Which pressure brings the minimum direct gap of MgSiO3 (R-3) to 6.733 eV, within 0.030 eV? The answer is sought with PBEsol in VASP 6.6.1. Calculations are available only at the following settings: 0, 3, 6, 9 and 12 GPa.

We start at 0 GPa and obtain 6.139 eV. Starting at an extreme setting gave a value below the target. The remaining candidates therefore all lie on one side, and 3 GPa is tried next. The result is 6.305 eV.

The linear estimate from the last two runs is about 10.7 GPa. We take 12 GPa, the nearest setting available, and obtain 6.753 eV. With this value inside the tolerance, no further runs are needed.